### Search over share of Ge replaced by Sn for a chosen lattice parameter a of La2Zn6Ge3 (P-62m)

At which share of Ge replaced by Sn does the lattice parameter a of La2Zn6Ge3 (P-62m) come to 8.044 Å, within 0.020 Å? This was answered with PET-OMat-S calculations in UPET 0.3.1. Runs were possible only at 0, 33.3, 66.7 and 100 %.

At 33.3 %, the first run gave 7.861 Å. The value was below the target. With a single run the direction was unknown, so a second run followed at 100 %, giving 8.057 Å. This was close enough to 8.044 Å to end the search. In total it took two runs.